Using PBE+D3(BJ) in VASP, candidates among 10 crystals of space group Pm are calculated one by one until one has a volume per atom within 0.500 Å³ of 30.559 Å³. The table gives the known mean atomic mass of the candidates:

```
candidate     mean atomic mass (u)
Mo4Se5S3                      72.9
Bi2SbAsTe5Se                 133.2
Mo4Te3Se3S2                   89.0
W2Mo2TeSe7                   103.3
Bi4Te3Se2S                   140.9
TiMo3Se4S4                    65.0
Ga2Sb2Te5Se                  110.0
InSb3Te6                     124.6
VWMo2S8                       56.9
Mo4Te6SeS                    105.0
```

Since earlier results for crystals of space group Pm mostly pair a higher mean atomic mass with a larger volume per atom, this trend directs the search. Starting with Mo4Te3Se3S2, the result is 20.902 Å³. That is too low, so a crystal with a higher mean atomic mass comes next: Bi4Te3Se2S, with a mean atomic mass of 140.9 u. It gives 30.470 Å³. Match found. The search is complete after two runs.